We look for the pressure at which Si3Ge (P-4m2) has a band gap of 0.74 eV, within 0.01 eV. The runs use G0W0@PBE in ABINIT. The relaxed structures come from PBEsol. Calculations exist for 0, 1.5, 3 and 6 GPa and for no other settings.

Starting at 0 GPa yields 0.80 eV.

After a first run at the end of the range that came out too high, only one direction is left. 3 GPa gives 0.74 eV. This lies within the tolerance of the target. The search took two runs.